Finding a wanted volume per atom among crystals that contain lutetium

Find one of 8 crystals that contain lutetium whose volume per atom is 23.4 Å³, within 0.4 Å³. You compute the candidates one after another using PBEsol in VASP.

The mean atomic mass is known for all candidates and appears in the following table.

| candidate | structure | mean atomic mass (u) |
|---|---|---|
| Li2Lu | cubic Laves | 62.95 |
| LuSeF | R-3m | 90.98 |
| LuAuSn | half-Heusler | 163.55 |
| CaLuScTe2Se2 | P2/m | 96.16 |
| LuScAl2O6 | P-3m1 | 36.99 |
| LuHfNO2 | Pmma | 79.89 |
| La2LuYO6 | Pm | 63.77 |
| Lu2Pd2Sn | P4/mbm | 136.30 |

The choice follows a trend from earlier results for crystals that contain lutetium. Where the mean atomic mass is higher, the volume per atom is mostly larger as well.

For Li2Lu, the first candidate, you obtain 21.7 Å³.

The value is too low. Next is LuHfNO2, whose mean atomic mass of 79.89 u is higher, and the result is 13.2 Å³.

The result for LuHfNO2 moves away from the target, against the rule of thumb, so the mean atomic mass is not all that counts. The search continues. Since the value falls short of the target, LuAuSn comes next, with a higher mean atomic mass of 163.55 u. It gives 23.5 Å³.

The value is close enough to 23.4 Å³, so this crystal is the answer.